We search for the biaxial strain in the (001) plane that brings the density of Ga4As3P (I-42m) to 4.70 g/cm³ within 0.01 g/cm³, using GFN1-xTB in tblite 0.8.0. Runs are available at -4.5, -3, -1.5 and 0 % and at no other setting.

A first calculation at −1.5 % gives 4.78 g/cm³. With the value too high, the study turns to the side that the physics favours, because stretching a crystal usually lowers its density. It runs 0 % and obtains 4.70 g/cm³. The value is close enough to the target, so the search concludes after two runs.